### Matching a target effective electron mass within crystals that contain cadmium

Question: which of 10 crystals that contain cadmium reaches an effective electron mass of 0.25 mₑ, within 0.01 mₑ? I compute candidates one by one using PBE+D3 in SIESTA. Structures had been relaxed with PBEsol prior to these runs. Known minimum direct gaps from earlier calculations, one per candidate:

```
candidate    structure  minimum direct gap (eV)
MgCd4Se4S         Imm2                     1.10
MgZn2CdO4         P3m1                     0.64
AlInCdO4           R3m                     1.14
Cd2HgF6           Immm                     2.25
Mg2ZnCdO4        P-4m2                     1.47
Mg2Cd2HgS5         R3m                     1.17
MgZn2Cd2Te5       Imm2                     1.31
CdSnO3             R32                     0.66
ZnCdSi2O6           Cm                     1.41
MgGa4CdO8        F-43m                     2.38
```

For crystals that contain cadmium, earlier results show minimum direct gap and effective electron mass mostly rising together: a larger minimum direct gap usually means a larger effective electron mass. I pick candidates accordingly.

The search begins with MgZn2Cd2Te5, with an effective electron mass of 0.10 mₑ.

The result is below the target. Next is MgGa4CdO8, whose minimum direct gap is larger at 2.38 eV. It gives 0.24 mₑ.

It matches the target of 0.25 mₑ, and I stop after two runs.